# Screening of crystals that contain molybdenum for a specified density

Among 9 crystals that contain molybdenum, a crystal with a density of 6.80 g/cm³, within 0.20 g/cm³, was sought by calculating the density of one candidate after another with PET-MAD-S 1.6 in UPET. The table below gives the known mean atomic mass of every candidate.

```
candidate         mean atomic mass (u)
Nb4WMo3 (I4/mmm)                   105
AlAuMo2O8 (P2)                      45
Al4CuMo (I4/mmm)                    45
MoB4 (Immm)                         28
HfTiMo2N4 (P2/m)                    59
WMoSi4 (P4/mmm)                     65
MoPbO4 (I4_1/a)                     61
W2Mo (Fmmm)                        155
TiMo2 (I4/mmm)                      80
```

For crystals that contain molybdenum, earlier calculations indicate that the density is mostly higher where the mean atomic mass is higher. The search made use of this.

The search begins with MoB4, which gives 5.51 g/cm³. Since the value falls short of the target, the next candidate is AlAuMo2O8, whose mean atomic mass is higher at 45 u. Its result is 6.74 g/cm³. Its result meets the target of 6.80 g/cm³ within the tolerance, which identifies it as the crystal sought.